This search looks for a crystal with a minimum optical phonon frequency of 143.4 cm⁻¹, within 4.0 cm⁻¹, among 12 crystals of space group Cm. Each candidate in turn gets a PET-MAD-S 1.6 calculation in UPET. Earlier calculations give the bulk modulus of each candidate, as listed below.

```
candidate     bulk modulus (GPa)
TaWSi3Ge                   168.8
Si2Ge3C5                   185.1
Al2AsP                      73.0
AlInBAs3                    76.2
HfTi5C3N3                  259.2
Ta2Nb2CN3                  274.9
AlIn4BAs5P                  65.4
YGa2N3                     141.8
Ga3AsPN                     95.3
TiW2MoSi5                  199.0
Mg2Cd3Te3Se2                40.9
Mg2Zn2TeSe3                 49.8
```

Among crystals of space group Cm, a higher bulk modulus mostly goes with a higher minimum optical phonon frequency, according to earlier results. The search uses this to choose among the candidates.

The first candidate is Ga3AsPN, with a minimum optical phonon frequency of 78.1 cm⁻¹. The result lies below the target. We move to a higher bulk modulus and take TiW2MoSi5 (199.0 GPa), which yields 131.8 cm⁻¹. To bring the result up toward the target, we choose a higher bulk modulus: HfTi5C3N3 with 259.2 GPa, giving 144.7 cm⁻¹. The search therefore ends with this crystal as the one sought.